Among 8 crystals of space group P4/mmm that contain tungsten, one with a shear modulus of 96.84 GPa is wanted. Results within 1.00 GPa count as a match. The shear modulus comes from r2SCAN calculations in the unnamed code, done for one candidate after another. The next table shows one value per candidate. It is the formation energy, taken from earlier calculations.

```
candidate  formation energy (eV/atom)
Cu2PtW                         0.3335
Al5RhWMo                      -0.1984
Ta3Ru2W                       -0.3323
Nb5WMo4                       -0.1150
AgIr2W                         0.0078
Al5RhW2                       -0.1450
Ta2PtW                        -0.3040
TiIr2W                        -0.5696
```

We use a trend to guide the search. For crystals of space group P4/mmm that contain tungsten, earlier results link a higher formation energy to a lower shear modulus in most cases.

The first crystal to be calculated is Ta2PtW. It gives 87.82 GPa. The result falls short of the target. The next crystal needs a lower formation energy. Ta3Ru2W fits this with -0.3323 eV/atom. Its result is 96.69 GPa. The result lies within the tolerance. This crystal is the answer, found after two runs.